For CoNi2Cu2 (R-3m), I want the biaxial strain in the (0001) plane that puts the mean nearest-neighbour distance at 2.466 Å, within 0.001 Å. The runs use PET-OMat-S in UPET 0.3.1. I can give results for -1.5, -1, -0.5 and 0 % only, since these are the settings at which runs are possible.

I start at -1 %, which gives 2.471 Å.

Because stretching a crystal usually moves its atoms apart and the current value is too high, the next setting to try is -1.5 %. It gives 2.466 Å. With this, the search is done. The result is within the tolerance, and it took two runs.